The aim is to find, among 14 films that contain antimony, one with an ionisation energy of 9.77 eV, to within 0.05 eV. The ionisation energy is calculated with LDA in CP2K, one candidate at a time. Before the calculations, the structures were relaxed using r2SCAN. The table sets out the band gap of every candidate, as known from earlier calculations.

```
candidate           crystal structure    film  band gap (eV)
Ga3In2SbAs4(11-20)                R3m   4.2 Å            1.4
Al4SbAs3(010)                      Cm  10.3 Å            0.7
GaIn2Sb3(010)                    Imm2  13.5 Å            0.2
AlInBSb3(010)                      Cm   8.3 Å            0.4
In3SbAs2(100)                   I-4m2   6.6 Å            0.2
Al5SbAs3P(010)                     Cm   4.1 Å            2.0
In5Sb2As3(100)                  I-4m2   8.9 Å            0.5
Al2GaInSbAs3(010)                  Cm   4.2 Å            1.7
Al3Ga2Sb5(11-20)                  R3m   8.7 Å            0.7
In3SbAsP(010)                      Cm   8.7 Å            0.9
Al2GaInSb4(010)                    Cm   4.4 Å            1.2
CaZn2Sb2(10-11)                 P-3m1  13.6 Å            0.2
RbSbF6(11-20)                     R-3   3.9 Å            5.4
In5Sb3P2(100)                    Imm2   8.9 Å            0.9
```

For films that contain antimony, earlier data link a larger band gap to a higher ionisation energy in most cases, and this steers the selection. A first calculation, for Ga3In2SbAs4(11-20), gives 5.22 eV. The last result is too low, so a crystal with a larger band gap comes next: RbSbF6(11-20), at 5.4 eV. It gives 9.76 eV. The result is close enough to the target, and the search among crystals stops here.